This entry records a search for the pressure at which NaSbF6 (Fm-3m) attains a minimum direct gap of 6.189 eV to within 0.020 eV, using r2SCAN in VASP 6.6.1. For this question the available runs cover 0, 1.5, 3 and 6 GPa only.

Starting at 0 GPa, the calculation gives 6.106 eV. The opening run sat at the end of the available range and fell short of the target. Only one direction is left to try, so 3 GPa follows, with a result of 6.269 eV.

Taking a straight line through the previous two runs, the target falls at about 1.5 GPa, and the closest setting that can be used, 1.5 GPa, produces 6.187 eV. This meets the target of 6.189 eV within the tolerance, and the search is complete.